Search among crystals that contain oxygen for a given band gap

Target: a band gap of 5.6 eV, within 0.2 eV, among 15 crystals that contain oxygen. Calculations run one candidate at a time, with PBE in GPAW. Geometries come from an earlier relaxation with PBEsol. The table gives the mean atomic mass of each candidate, known in advance.

```
candidate	structure	mean atomic mass (u)
Sc2AlBiO6	Cm	42.2
Ta2NbWO6	Cm	73.5
NbAlO4	P2_1/c	30.6
Zr2N2O	Pnma	45.3
Al3GaO6	R32	24.7
Sr2ZrRuO6	I4/m	46.4
GaAgO2	P3m1	52.4
KNaGa2O4	P1	33.2
HfWH2O6	R-3	46.0
TaSnPb2O6	P4/mmm	81.0
ZrMoO4	P2_1	41.9
Ba2HfTiO6	P4mm	59.7
AlPO4	I-4	20.3
MgGaInO4	R3m	39.0
BaSrZrTiO6	I-4	46.0
```

Among crystals that contain oxygen, a higher mean atomic mass has mostly gone with a smaller band gap in earlier results, so that guides which candidate to try. Ta2NbWO6 is calculated first and gives 0.0 eV. That is below the target, so the next candidate should have a lower mean atomic mass: KNaGa2O4, whose mean atomic mass is 33.2 u. It gives 3.1 eV. To raise the result, the next crystal has a lower mean atomic mass: AlPO4, at 20.3 u. Its calculation gives 6.0 eV. Following a straight line through the last two results, a mean atomic mass of about 22.1 u should fit. Al3GaO6, with 24.7 u, is the nearest remaining and gives 4.9 eV. Ending the search here. From the results so far and the guiding rule, the wanted crystal should have its mean atomic mass between 20.3 u and 24.7 u. No candidate left untried falls between these values. Closest so far: AlPO4 at 6.0 eV.